### Exercise: a search through bromine-doped crystals for a chosen substitution energy

The task is to find, among 15 bromine-doped crystals, a crystal whose substitution energy is 1.1 eV within 0.1 eV. We use PBE+D3(BJ) in the unnamed code and calculate one candidate after the other. Earlier calculations give the distance to the site's neighbours of each candidate, listed in the table below.

```
candidate,crystal structure,defect,mean distance to neighbours (Å)
W2SeS3,P-3m1,"Br-doped, cell of 36 atoms",2.641
Ga2In2Se3S,P3m1,"Br-doped, cell of 32 atoms",2.757
Mo2Te3Se,P3m1,"Br-doped, cell of 24 atoms",2.628
MnPbI4,R-3m,"Br-doped, cell of 24 atoms",2.774
Hf3TeSe4S,P3m1,"Br-doped, cell of 36 atoms",2.765
BiSbTeSe2,R3m,"Br-doped, cell of 35 atoms",3.038
MoSeS,R3m,"Br-doped, −3% biaxial strain in the (0001) plane, cell of 36 atoms",2.567
SiSe2,Ibam,"Br-doped, cell of 36 atoms",2.490
Ga4TeSe2S,P3m1,"Br-doped, cell of 32 atoms",2.687
PtSeS,C2/m,"Br-doped, cell of 36 atoms",2.629
Mo4TeSe4S3,Cm,"Br-doped, cell of 24 atoms",2.604
CaCl2,R-3m,"Br-doped, cell of 48 atoms",2.885
GaIn3TeSe3,P3m1,"Br-doped, cell of 32 atoms",2.822
Bi2Sb4Te9,Cm,"Br-doped, cell of 30 atoms",3.232
Nb2W2Se3S5,P3m1,"Br-doped, cell of 36 atoms",2.630
```

We pick candidates with one trend in mind. In earlier results for bromine-doped crystals, a larger distance to the site's neighbours mostly came with a lower substitution energy.

Starting with Br-doped CaCl2, we get a substitution energy of 0.4 eV. Too low. Next is Br-doped Ga4TeSe2S, whose distance to the site's neighbours is smaller, at 2.687 Å. Its result is 0.9 eV. From a linear estimate based on the last two runs, the target should lie at a distance to the site's neighbours near 2.608 Å. The closest candidate left is Br-doped Mo4TeSe4S3, with 2.604 Å. Its result is 1.0 eV. This is within the tolerance, so this crystal is the one we were looking for.